The aim was a strain normal to the plane of -1.8 % for Zn2CdTe2Se (Cm), within 0.2 %, by varying the biaxial strain in the (010) plane. Calculations used PBEsol in the unnamed code. Only -2.4, -1.2, +1.2 and +2.4 % are available as settings for the runs.

A first calculation at -2.4 % yields 2.2 %. The current result is too high. Because a crystal that is stretched in a plane usually gets thinner across it, the search moved to +1.2 %, which gave -0.9 %. A straight line through the last two runs points to about +2.2 %. The run at +2.4 %, the nearest setting, gives -1.8 %. This meets the target within the tolerance. The search required three runs.